Calculations with PBE in VASP 6.6.1 are used to find out at which biaxial strain in the (0001) plane the in-plane stress of KAlMo2O8 (P-3m1) equals 3.54 GPa, within 0.40 GPa. Only the following settings are available for runs: -2.4, -1.2, +1.2 and +2.4 %.

At +1.2 %, the starting point, the result is 1.91 GPa. At this stage the value is too low. Physics helps with the next step: more stretching needs more tensile stress. We therefore choose +2.4 %, which gives 3.70 GPa.

The value falls within the tolerance, so no further runs are needed. In all, the search took two runs. An interpolation between the runs places the exact value of 3.54 GPa at about +2.29 %.